We want to find the thickness of a film with (110) faces at which RuO2 (rutile) has a density of states near the Fermi level of 0.79 states/eV per atom, give or take 0.01 states/eV per atom. To find it, we run PBEsol calculations in GPAW 26.7.0. For the geometry, we relied on structures that had already been relaxed with r2SCAN. The available settings are limited to 6.3, 9.5, 12.6 and 15.8 Å.

Our first try is at 15.8 Å, which gives 0.62 states/eV per atom. The first run already used a setting at one end of the range, and its result came out too low. That leaves only the settings on one side, so the next run uses 12.6 Å, which gives 0.66 states/eV per atom.

The step was in the right direction, so we keep going and run at 9.5 Å. The result is 0.71 states/eV per atom. The change helped but fell short, so we continue in the same direction to 6.3 Å, which yields 0.79 states/eV per atom. The result falls within the tolerance, so the search is finished after four runs.